Using SevenNet-0 in SevenNet, we calculate the transverse speed of sound of 11 crystals of three elements one by one until a value of 3.5 km/s, within 0.1 km/s, is found.

The mean atomic mass, known beforehand for all candidates, is given in the table below.

| candidate | structure | mean atomic mass (u) |
|---|---|---|
| ZrNbSi4 | C2/m | 49.41 |
| ZnCdO2 | R3m | 52.45 |
| Si10GeSn | Cm | 39.35 |
| Sc3AlN4 | Pm-3m | 27.23 |
| SiCO4 | F-43m | 17.35 |
| GePb3Se4 | P4/mmm | 126.26 |
| SnSiO4 | Pmmm | 35.13 |
| ZrSiO4 | F-43m | 30.55 |
| CaAgAs | P-62m | 74.29 |
| Zn4Se3S | P-43m | 66.31 |
| Sr2MnO3 | Immm | 46.36 |

Among crystals of three elements, a higher mean atomic mass mostly goes with a lower transverse speed of sound, according to earlier results. The search uses this trend.

Sc3AlN4 is calculated first and gives a transverse speed of sound of 5.4 km/s.

To lower the result, we select Zn4Se3S, with a higher mean atomic mass of 66.31 u. Its value is 2.2 km/s.

Linear estimation from the last two results points to a mean atomic mass of about 50.43 u. We take ZrNbSi4, whose mean atomic mass of 49.41 u is the closest available, and obtain 3.1 km/s.

The linear estimate from the last two results places the target near a mean atomic mass of 41.90 u. The closest remaining candidate is Si10GeSn, at 39.35 u, which yields 3.5 km/s.

It is the crystal that was looked for, and the search ends here.